### The biaxial strain in the (0001) plane at which InSe (R3m) reaches a target mean nearest-neighbour distance

This entry records a search for the biaxial strain in the (0001) plane that brings the mean nearest-neighbour distance of InSe (R3m) to 2.655 Å, with a tolerance of 0.001 Å. Each run uses PBE+D3(BJ) in VASP 6.6.1. Calculations are available only at -0.75, 0, +0.75 and +1.5 %.

A first run at 0 % yields 2.662 Å. At this stage the result is too high. It is known that stretching a crystal usually moves its atoms apart, so the search moved to −0.75 %, which gave 2.655 Å. This meets the target within the tolerance, so the search is complete after two runs.